The aim is to identify one of 14 crystals of space group Pm with a Debye temperature of 409.69 K, accurate to 10.00 K, and MACE-MPA-0 calculations in MACE are carried out candidate by candidate.

For each of the candidates, the volume per atom has already been calculated in earlier work, and these values are collected in the table below.

```
candidate     volume per atom (Å³)
NiAu2PdSi4                    15.1
In4Te2SeS                     31.3
MgZnCu2O4                     12.0
Ga4Te2SeS                     28.9
HfNb3Si3Ge                    16.1
Ni3RuSi4                      12.6
AlGa2InSb4                    31.3
Ta4NbMo3C4                    13.3
Cu5AgSn2                      15.3
NiPt3Si3Ge                    14.9
NiPd3Pt2Ge3                   15.0
MgSc2Al2CdO8                  11.6
Zn6TeSe3S2                    23.4
Cd3Ni2Pt2Sn3                  19.5
```

Among crystals of space group Pm, earlier results indicate that a larger volume per atom mostly goes together with a lower Debye temperature, which served as a guide in selecting the next candidate.

The search starts with Cd3Ni2Pt2Sn3, for which the calculation gives 207.38 K.

Too low a result leads next to MgSc2Al2CdO8, whose volume per atom of 11.6 Å³ is smaller, and the calculation gives 534.24 K.

The linear estimate points to a volume per atom of about 14.6 Å³, and among the crystals still available NiPt3Si3Ge, at 14.9 Å³, lies closest. It gives 329.97 K.

A straight line through the last two points indicates a volume per atom of about 13.6 Å³, and Ta4NbMo3C4, whose volume per atom of 13.3 Å³ is the nearest among the rest, returns 425.83 K.

Taken together, the results obtained so far and the rule that guided the search place the desired crystal at a volume per atom between 13.3 Å³ and 14.9 Å³, yet none of the untried candidates falls within that window. The closest value came from Ta4NbMo3C4, at 425.83 K.